At which thickness of a film with (010) faces does the density of states near the Fermi level of NbWCN (Cm) reach 0.82 states/eV per atom, within 0.01 states/eV per atom? We answer this with LDA calculations in the unnamed code. The settings available for the runs are 4.4, 5.8, 7.3 and 8.7 Å, and no others.

Run one is at 5.8 Å. It gives 0.65 states/eV per atom. This falls short of the target. A second run at 7.3 Å shows how the value responds, giving 0.54 states/eV per atom.

Wrong direction. Going to the other side, at 4.4 Å, gives 0.82 states/eV per atom. The result matches the target within the tolerance, so we stop here.